At which biaxial strain in the (001) plane does the phonon-limited resistivity at 300 K of Rh (fcc) reach 4.5 μΩ cm, within 0.1 μΩ cm? This is determined here through r2SCAN calculations in the unnamed code. Calculations are available only at the following settings: -1.6, -0.8, 0, +0.8 and +1.6 %.

At +0.8 %, the initial calculation yields 4.8 μΩ cm. Being too high, the result calls for a second run to establish the direction. At 0 %, the value is 4.5 μΩ cm. This meets the target within the tolerance. The search concludes after two runs.